# Matching a desired ionisation energy within a set of films that contain zinc

The task is to find, among 8 films that contain zinc, a crystal whose ionisation energy is 5.6 eV, allowing a deviation of 0.1 eV. We calculate the candidates one after another with PBE in GPAW. It should be mentioned that the crystal structures were taken from an earlier relaxation with LDA.

The table below lists the band gap of each candidate, as known from earlier calculations.

| candidate | crystal structure | film | band gap (eV) |
|---|---|---|---|
| ZnSnSb2(110) | I-42d | 4.4 Å | 0.482 |
| HgZnTe2(11-20) | R3m | 6.6 Å | 1.232 |
| Mg2ZnCdO4(11-20) | P3m1 | 8.2 Å | 1.647 |
| ZnSnP2(110) | I-42d | 7.9 Å | 0.672 |
| ZnSnO3(001) | C2/m | 5.8 Å | 2.032 |
| LiZnSb(11-20) | P6_3mc | 4.3 Å | 0.966 |
| ZnCdSb3I(010) | Cc | 10.0 Å | 0.365 |
| ZnCd2Te2Se(010) | Imm2 | 4.3 Å | 1.744 |

To choose among the candidates, we can draw on earlier results for films that contain zinc. In these, crystals with a larger band gap mostly have a higher ionisation energy.

Our starting candidate is HgZnTe2(11-20), whose ionisation energy is found to be 5.0 eV. The result lies below the target. We therefore turn to Mg2ZnCdO4(11-20), which has a larger band gap of 1.647 eV, and obtain 5.6 eV. Since the value lies within the tolerance, this is the crystal we set out to find. In total the search required two runs.